**Dependence of the minimum direct gap of BAs (zinc blende) on thickness of a film with (110) faces**

Calculations with PBEsol in Quantum ESPRESSO 7.5 locate the thickness of a film with (110) faces that brings the minimum direct gap of BAs (zinc blende) to 1.53 eV, within 0.01 eV. The runs are restricted to 6.8, 10.1, 13.5 and 16.9 Å.

At 16.9 Å the result is 1.46 eV.

The next run uses 10.1 Å and gives 1.53 eV. It lies on the only remaining side, because the first run, at an extreme setting, was too low. The target of 1.53 eV is thus met within the tolerance.